Question: what strain along [010] under uniaxial stress gives CuRh (Pmma) a uniaxial stress of 3.48 GPa, within 0.40 GPa? Runs at several settings with MACE-MPA-0 in MACE answer it. Possible runs are restricted to the settings -2.4, -1.2, +1.2 and +2.4 %.

Starting at -2.4 %, the value comes out as -4.49 GPa. Current value: too low. Because more stretching needs more tensile stress, the search moves toward -1.2 %. Result: -2.07 GPa.

A linear estimate through the two latest runs points to about +1.6 %. Taking the nearest setting, +1.2 %, we obtain 1.81 GPa. From the last two results, a straight line meets the target at roughly +2.2 %. The run at +2.4 %, the closest available, gives 3.20 GPa. The result falls within the tolerance. No further runs are needed.